### Search over biaxial strain in the (001) plane for a target Fermi velocity in Hf2Cu (I4/mmm)

The target is a Fermi velocity of 3.89 ×10⁵ m/s for Hf2Cu (I4/mmm), with a tolerance of 0.02 ×10⁵ m/s. We vary the biaxial strain in the (001) plane and compute each setting with r2SCAN in the unnamed code. We restrict the calculations to the settings -1.6, -0.8, 0, +0.8 and +1.6 %, since the setup admits no others.

Starting at 0 %, we find 3.96 ×10⁵ m/s. The result exceeds the target. We test +1.6 % to learn which way the value moves and get 3.81 ×10⁵ m/s. Drawing a straight line through the last two results, we expect the target at about +0.75 %. The run at +0.8 %, the nearest setting, yields 3.88 ×10⁵ m/s. This lies within the tolerance, and the search ends after three runs.